Which of 12 crystals of three elements has a Debye temperature of 546 K, within 10 K? The Debye temperature is calculated for one candidate at a time. The calculations use MACE-MPA-0 in MACE. The table below shows the mean nearest-neighbour distance for each candidate. These values come from earlier calculations.

<table>
<tr><th>candidate</th><th>structure</th><th>mean nearest-neighbour distance (Å)</th></tr>
<tr><td>TaNbW</td><td>Amm2</td><td>2.80</td></tr>
<tr><td>La4Hf3O12</td><td>R-3</td><td>2.15</td></tr>
<tr><td>In3AsP2</td><td>P3m1</td><td>2.60</td></tr>
<tr><td>Cr6SiAs</td><td>Pm-3</td><td>2.28</td></tr>
<tr><td>TiTaC</td><td>P-3m1</td><td>2.15</td></tr>
<tr><td>Y4GaN5</td><td>R-3m</td><td>2.38</td></tr>
<tr><td>CrFeO3</td><td>R32</td><td>2.02</td></tr>
<tr><td>ScNbGa2</td><td>Pmmm</td><td>2.85</td></tr>
<tr><td>Si5Ge2C3</td><td>Cm</td><td>2.00</td></tr>
<tr><td>Al2Os6C</td><td>P4/mmm</td><td>2.32</td></tr>
<tr><td>MoSiGe</td><td>P4mm</td><td>2.63</td></tr>
<tr><td>CrPtSb2</td><td>P-3m1</td><td>2.77</td></tr>
</table>

Earlier results for crystals of three elements show a trend. Those with a larger mean nearest-neighbour distance mostly have a lower Debye temperature. This guides the choice. The first candidate is Al2Os6C. Its Debye temperature comes out at 291 K. That is too low. So the next crystal should have a smaller mean nearest-neighbour distance. The choice is Si5Ge2C3, with a mean nearest-neighbour distance of 2.00 Å. It gives 540 K. That is close enough to 546 K. So this crystal is the answer. It took two runs.